This search covers 9 crystals that contain niobium. The target is a Debye temperature of 306.37 K, within 10.00 K. We run PET-MAD-S 1.6 in UPET 0.3.1 for one candidate at a time. We already know the mean atomic mass of all candidates. The table gives it.

\begin{tabular}{lr}
\hline
candidate & mean atomic mass (u) \\
\hline
Hf4Ta2NbC7 (C2/m) & 89 \\
Ta3NbN5 (Cm) & 78 \\
HfNb2Mo3N6 (P3m1) & 61 \\
ZrTaNb2N4 (R3m) & 64 \\
TaNb2W3C5 (Cm) & 89 \\
Nb2V2CN3 (P3m1) & 43 \\
NbAlPtRu (P4mm) & 104 \\
HfTiNbN3 (P3m1) & 60 \\
TaNb (P4/nmm) & 137 \\
\hline
\end{tabular}

Earlier results for crystals that contain niobium show a pattern. Those with a higher mean atomic mass mostly have a lower Debye temperature. This guides our choice.

1. The search begins with Hf4Ta2NbC7, which gives 524.83 K.
2. The result is too high. Next comes a crystal with a higher mean atomic mass. We take TaNb (137 u) and get 173.84 K.
3. The result is too low. Next comes a crystal with a lower mean atomic mass. We take NbAlPtRu (104 u) and get 323.79 K.

The search ends here without a match. From the results so far and the search rule, the wanted crystal should have a mean atomic mass between 104 u and 137 u. No untried candidate lies in that range. The closest result was for NbAlPtRu, with 323.79 K.